We set out to find which of 15 crystals that contain carbon has a band gap of 7.2 eV, within 0.2 eV, calculating the band gap with PBEsol+D3 in GPAW for one candidate at a time. Structural relaxation had already been carried out with PBEsol before these values were calculated.

The table below gives the mean atomic mass of each candidate, which was known before the search began.

| candidate | structure | mean atomic mass (u) |
|---|---|---|
| GePb2C | Pmn2_1 | 124.76 |
| CaC2 | C2/m | 21.37 |
| CO2 | Ima2 | 14.67 |
| Si2GeC | Pmn2_1 | 35.20 |
| Si5C | I-4m2 | 25.41 |
| Si2GeSnC2 | Cm | 45.26 |
| Ge2Sn3C | I-4m2 | 85.57 |
| GeC | wurtzite | 42.32 |
| Be2C | antifluorite | 10.01 |
| CS2 | Ima2 | 25.38 |
| SiC | P6_3mc | 20.05 |
| CdCO3 | R-3c | 34.48 |
| CaCO3 | R-3c | 20.02 |
| Ge2Pb3C | I-4m2 | 129.81 |
| Lu6ZnInC2 | P4/mmm | 125.40 |

Since earlier work on crystals that contain carbon found that a higher mean atomic mass usually accompanies a smaller band gap, the candidates were chosen with this in mind.

We began with Si5C and obtained a band gap of 0.0 eV.

The result was too low. We therefore chose a candidate with a lower mean atomic mass, CO2 with 14.67 u, and obtained 7.1 eV.

That matches the target of 7.2 eV, and the search was complete.